The aim is to find, among 11 crystals of two elements, one with a minimum direct gap of 3.1 eV to within 0.2 eV. Candidates are calculated one after another using PBEsol+D3(BJ) in VASP.

Earlier calculations give the mean nearest-neighbour distance of each candidate, as listed below.

| candidate | structure | mean nearest-neighbour distance (Å) |
|---|---|---|
| SnC | wurtzite | 2.1688 |
| GeC | P3m1 | 1.9771 |
| SnS2 | CdI2 type | 2.5610 |
| MgF2 | P6_3/mmc | 1.9106 |
| MgS | rock salt | 2.5575 |
| Al2O3 | R-3c | 1.8523 |
| GeO2 | P3_121 | 1.7495 |
| BP | zinc blende | 1.9440 |
| MgBr2 | P6_3/mmc | 2.5561 |
| SiO2 | I-4 | 1.6183 |
| CO2 | R32 | 1.3865 |

Earlier results for crystals of two elements show that those with a larger mean nearest-neighbour distance mostly have a smaller minimum direct gap, and this guides the choice.

1. For the first candidate, MgBr2, the minimum direct gap comes out as 2.7 eV.
2. This is too low, so a crystal with a smaller mean nearest-neighbour distance comes next: SnC, whose mean nearest-neighbour distance is 2.1688 Å. It gives 1.0 eV.
3. With SnC, the value moves away from the target despite the rule of thumb, so the mean nearest-neighbour distance cannot be all that counts. The search proceeds. Because the last result is too low, GeO2 is chosen next for its smaller mean nearest-neighbour distance, 1.7495 Å. It yields 3.4 eV.
4. The last two results, on a straight line, point to a mean nearest-neighbour distance near 1.8019 Å. Among the candidates not yet calculated, Al2O3 (1.8523 Å) lies nearest and gives 6.2 eV.
5. The rule of thumb fails for Al2O3, whose result moved away from the target, indicating that the mean nearest-neighbour distance does not account for everything. More candidates follow. Since the result exceeds the target, the next candidate is GeC, with a larger mean nearest-neighbour distance of 1.9771 Å. Its result is 3.1 eV.

With this value inside the tolerance, the search is complete after five runs.